The target is a lattice thermal conductivity at 300 K of 17.55 W/(m K), within 2.00 W/(m K), among 10 crystals of space group R3m. Each candidate is calculated separately with PET-OMat-S in UPET. Earlier calculations give the Debye temperature of each candidate:

| candidate | elastic Debye temperature (K) |
|---|---|
| Al4As3P | 410.3 |
| AlInCdO4 | 388.1 |
| In5SbAs3P | 225.9 |
| Cd5Te4Se | 160.6 |
| Al5SbAs3P | 372.0 |
| Ga5SbAs3P | 310.7 |
| Zn5Te4Se | 215.2 |
| Al4CdAs4S | 345.6 |
| B5SbAs3P | 631.7 |
| Al2In3P5 | 351.3 |

Earlier results for crystals of space group R3m show that those with a higher Debye temperature mostly have a higher lattice thermal conductivity at 300 K. This guides the choice.

The search starts with B5SbAs3P: 192.80 W/(m K). This is above the target. A candidate with a lower Debye temperature should help, and In5SbAs3P has one, at 225.9 K. Its result is 7.29 W/(m K). That is too low, so a crystal with a higher Debye temperature comes next: Ga5SbAs3P, with 310.7 K. It gives 14.58 W/(m K). By a straight line through the last two points, the target lies at a Debye temperature near 345.2 K. The closest candidate left, Al4CdAs4S at 345.6 K, yields 16.81 W/(m K). Being close enough to 17.55 W/(m K), this crystal ends the search.